## The pressure at which Zn3GaInO6 (R3m) attains a prescribed minimum direct gap

The question is at which pressure the minimum direct gap of Zn3GaInO6 (R3m) reaches 1.142 eV, within 0.009 eV. It is answered by calculations with WC in SIESTA 5.4.2. At settings other than 0, 3, 6 and 12 GPa, no runs could be done.

The search begins at 6 GPa, where the result is 1.187 eV.
Being too high, the result calls for a change of setting whose direction is not yet known. The run at 0 GPa gives 1.095 eV.
A straight line fitted through the two latest points meets the target near 3.1 GPa. The closest setting available, 3 GPa, yields 1.143 eV.
With this value the tolerance is met, and the search is complete.